For Al5Co3 (Pm), the biaxial strain in the (001) plane giving a mean nearest-neighbour distance of 2.4188 Å (within 0.0005 Å) is determined by PBEsol calculations in VASP 6.6.1. Runs can be made at -2, -1, 0, +1 and +2 % and at no other settings.

The first run, at +1 %, gives 2.4222 Å.

As the value is too high and stretching a crystal usually moves its atoms apart, the next run uses −1 %. The result is 2.4187 Å.

The result meets the target of 2.4188 Å within tolerance, so the search stops here, after two runs.

Interpolation between the runs places exactly 2.4188 Å at about −0.94 %.